Our task is to find, among 12 crystals that contain germanium, a crystal whose minimum direct gap equals 0.756 eV within 0.100 eV. Calculations with r2SCAN+D3(BJ) in GPAW are carried out for one candidate at a time.

The mean nearest-neighbour distance of each candidate is known from earlier calculations and is listed in the following table.

| candidate | structure | mean nearest-neighbour distance (Å) |
|---|---|---|
| GeI4 | P-43m | 2.52 |
| Si3GeS8 | I-42m | 2.16 |
| CsGeI2Br | P4/mmm | 3.10 |
| GeS2 | P4_2/nmc | 2.24 |
| GePBr | P6_3mc | 2.52 |
| GeS2 | P3_121 | 2.23 |
| CsGeI3 | cubic perovskite | 3.20 |
| MgGeO3 | P4mm | 1.85 |
| GeSn3Se4S4 | P-3m1 | 2.60 |
| GeS2 | I-42d | 2.23 |
| GeSnSe2S2 | Pm | 2.51 |
| GeSn3Se8 | P2/m | 2.65 |

Among crystals that contain germanium, a larger mean nearest-neighbour distance has mostly gone together with a smaller minimum direct gap in earlier results. We use this tendency to choose among the candidates.

Starting with GeSn3Se8, we obtain 0.558 eV. The value lies below the target, which points to a crystal with a smaller mean nearest-neighbour distance. For GeSn3Se4S4, with 2.60 Å, the result is 0.785 eV. The value is within the tolerance of the target, and this crystal is the one sought.